## Screening crystals that contain platinum by effective electron mass

Among 8 crystals that contain platinum, we look for an effective electron mass of 0.14 mₑ within 0.01 mₑ, computing each candidate with PW91 in GPAW. Before these calculations, we relax the crystal structures with PBE.

The following table gives the band gap of the candidates, as obtained in earlier calculations.

```
candidate     structure  band gap (eV)
Na2PtH4          I4/mmm          2.103
Li2PtH4          I4/mmm          1.824
NaLiPtH4          I-4m2          2.131
Li2Pt4BiAsO8       P4mm          0.509
K2PtC2            P-3m1          0.948
Na2PtC2           P-3m1          0.339
TiPt2SnS8          C2/m          0.377
Rb2PtC2           P-3m1          1.101
```

The choice follows a trend seen in earlier results for crystals that contain platinum. Those with a larger band gap mostly also have a larger effective electron mass.

We start with Li2Pt4BiAsO8. The calculation gives 0.41 mₑ. This is too high, so we take a crystal with a smaller band gap next: Na2PtC2, whose band gap is 0.339 eV. It gives 0.15 mₑ. With its value inside the tolerance around the target of 0.14 mₑ, this crystal completes the search after two runs.